Going through crystals of space group P-4m2 for one with the wanted minimum optical phonon frequency

Goal: find which of 10 crystals of space group P-4m2 has a minimum optical phonon frequency of 52.5 cm⁻¹, within 5.0 cm⁻¹. We calculate the minimum optical phonon frequency one candidate at a time with PBE+D3(BJ) in CP2K. The table below gives the bulk modulus of each candidate, taken from earlier calculations.

| candidate | bulk modulus (GPa) |
|---|---|
| Hg6SeS5 | 55 |
| SiGeSn2 | 50 |
| In2PN | 87 |
| Al2PN | 122 |
| In2SbAs | 47 |
| B2SbAs | 116 |
| Cd6SeS5 | 58 |
| GeSn4C3 | 93 |
| AlInAs2 | 63 |
| AlInBi2 | 39 |

Among crystals of space group P-4m2, a higher bulk modulus mostly goes with a higher minimum optical phonon frequency in earlier results. We use that to guide the choice.

Starting with B2SbAs: 155.9 cm⁻¹. The last result is above the target, so the search moves to a lower bulk modulus. AlInAs2, with 63 GPa, gives 69.7 cm⁻¹. A straight line through the last two results puts the target at a bulk modulus of about 52 GPa. Of those left, SiGeSn2 (50 GPa) is closest, and it gives 52.9 cm⁻¹. That settles it: this is the crystal we were looking for.